At which share of Te replaced by Se does the lattice parameter b of Mg5HgTe5S (Cm) reach 4.2189 Å, within 0.0100 Å? To answer this I ran calculations with PBEsol in VASP 6.6.1. Runs are possible only at the following settings: 0, 40, 60, 80 and 100 %.

The calculation at 0 %, the first of the series, gave 4.4820 Å. With the extreme setting of the first run giving too high a result, every remaining candidate lay on a single side of it. Of these, 60 % was tried next, and the calculation returned 4.3149 Å. A linear estimate based on the last two runs gives about 94 %, so I took the nearest available setting, 100 %. It gave 4.2124 Å. As this is within the tolerance, no further runs were needed. The search took three runs in total.